The task: find one of 12 crystals that contain nitrogen whose density is 2.81 g/cm³, within 0.20 g/cm³. We calculate candidates one by one with PET-OMat-S in UPET 0.3.1. The mean atomic mass needs no new calculation. The table shows it for each candidate.

| candidate | mean atomic mass (u) |
|---|---|
| ZrWMoN3 (Imm2) | 68.84 |
| ScGaIn3N5 (R3m) | 52.92 |
| Ta4Se3SN4 (I4mm) | 87.40 |
| Hf2TiCrN4 (P-3m1) | 64.11 |
| ZrTi3N2 (Amm2) | 43.81 |
| YAlIn2N4 (Cmmm) | 50.19 |
| Co2IN (P3m1) | 64.69 |
| AlGa2In3N6 (C2/m) | 49.58 |
| YSc2N3 (I4/mmm) | 36.81 |
| Sc6Al3InN10 (Amm2) | 30.28 |
| LiSi2N3 (Cmc2_1) | 17.52 |
| Nb2N (P-31m) | 66.61 |

Earlier results for crystals that contain nitrogen show that those with a higher mean atomic mass mostly have a higher density. We use this to guide the choice.

First we calculate ZrWMoN3. We get 9.97 g/cm³.

Too high. LiSi2N3 has a lower mean atomic mass, 17.52 u. Its result is 2.94 g/cm³.

This crystal fits the target of 2.81 g/cm³. We end the search here.